A formation energy of -0.51 eV/atom, to within 0.02 eV/atom, is sought among 13 crystals of space group Cm. One candidate at a time is calculated with PBE+D4 in CP2K 2026.2. In the following table, the mean nearest-neighbour distance known from earlier calculations is shown for each candidate.

```
candidate,mean nearest-neighbour distance (Å)
In3SbAsP,2.624
AlGa3Bi2As2,2.536
Al2AsP,2.393
Al3SbAs2,2.489
Ga3Tl3TeSe5,2.538
Al2GaIn2Sb5,2.695
Al3Ga4As3N4,2.041
Al3Ga4Sb3N4,2.100
Cu2AuAsSeS3,2.314
Li3PSe3S,2.264
Al3SbAsP,2.431
Al3Ga4P3N4,2.017
AlGa2Tl3TeSe5,2.533
```

Earlier results for crystals of space group Cm show that a larger mean nearest-neighbour distance mostly goes with a higher formation energy. This is used to guide the choice of candidates. The first candidate is AlGa2Tl3TeSe5, and its formation energy comes out as -0.37 eV/atom. The value exceeds the target. Next, Al2AsP is chosen for its smaller mean nearest-neighbour distance (2.393 Å), and -0.51 eV/atom is obtained. This crystal is accordingly taken as the one that was looked for, and no further crystals are examined.